**Searching among crystals of the NiAs type for a chosen Fermi velocity**

Here the search runs over 12 crystals of the NiAs type: the aim is a Fermi velocity of 5.013 ×10⁵ m/s, within 0.200 ×10⁵ m/s, and each candidate is calculated on its own with HSE06 in the unnamed code. The table that follows sets out the volume per atom for each candidate, taken from earlier calculations.

| candidate | volume per atom (Å³) |
|---|---|
| VS | 12.870 |
| NiSn | 16.889 |
| PdSn | 20.038 |
| TiSi | 14.668 |
| PdPb | 21.882 |
| RhPb | 20.313 |
| CoS | 12.232 |
| HfS | 16.842 |
| AuPb | 25.418 |
| PtPb | 22.019 |
| PdGe | 16.716 |
| NbTe | 21.043 |

Previous results for crystals of the NiAs type suggest a useful rule: where the volume per atom is larger, the Fermi velocity is mostly higher too. The search makes use of this.

The first candidate is TiSi, with a Fermi velocity of 6.673 ×10⁵ m/s.

The last result is too high. Going to a smaller volume per atom means CoS, with 12.232 Å³, and its result is 5.064 ×10⁵ m/s.

This is the crystal being sought, so the search ends here.